### Searching crystals of three elements for a target mean nearest-neighbour distance

The aim was to find, among 10 crystals of three elements, a crystal whose mean nearest-neighbour distance equals 1.9873 Å to within 0.0300 Å. Each candidate was calculated in turn using PBEsol in VASP 6.6.1. Below, the candidates are listed together with their previously known mean atomic mass.

```
candidate         mean atomic mass (u)
Pt2AsN3 (P2_1)                    84.5
LiPdPt3 (P2/m)                   139.7
Cd4HgTe5 (R3m)                   128.8
In3AsP2 (P3m1)                    80.2
MgCdTe2 (I-42d)                   98.0
In5Cu6Ag (P3m1)                   88.6
Pb2TeO5 (C2/m)                    77.7
Mn2AlB2 (Cmmm)                    31.7
MgCd3Te4 (Pm)                    109.0
Cd2SnS3 (I4/mmm)                  73.3
```

In previous work on crystals of three elements, crystals with a higher mean atomic mass were found for the most part to have a larger mean nearest-neighbour distance. This observation informed the order in which candidates were examined. Cd2SnS3 was calculated first, with a mean nearest-neighbour distance of 2.6941 Å. To lower the value, a candidate with a lower mean atomic mass was selected. Mn2AlB2, with 31.7 u, gave 1.9919 Å. The calculation for Mn2AlB2 gave 1.9919 Å, which satisfies the target of 1.9873 Å. In total, two runs were required.